### A wanted band gap for Ge4Se3S (Pm): finding the right share of Se replaced by Te

A value of the share of Se replaced by Te is looked for at which the band gap of Ge4Se3S (Pm) lies within 0.06 eV of 1.36 eV. The calculations are done in GPAW 26.7.0 with HSE06@PBE. A different method, rVV10, had been used to relax the crystal structures before these calculations were made. Runs are restricted to a fixed set of settings, namely 0, 33.3, 66.7 and 100 %.

At 0 %, the first run gives 1.49 eV.

A value that is too high was found at the first setting, which lies at the edge of the available range. All remaining candidates are on one side of it. 33.3 % is therefore chosen, and the result is 1.20 eV. The target of 1.36 eV lies between the results for the neighbouring settings 0 % and 33.3 %, but neither result is within the tolerance. No setting meets the target. The closest is 0 %, with 1.49 eV. A straight line between the two results reaches the target at about 15 %.